I search for the thickness of a film with (100) faces that gives KAg2AsO4 (I-42m) a band gap of 0.664 eV, within 0.020 eV. The runs use revPBE+D3(BJ) in CP2K 2026.2. These values use structures that I first relax with r2SCAN. I can run the calculations at 5.9, 8.8, 11.8 and 14.7 Å and at no other settings.

My first run is at 11.8 Å. It gives 0.736 eV. Too high so far, and one point does not show which way to move. A second run at 14.7 Å gives 0.659 eV. That is within the tolerance, and the search stops here.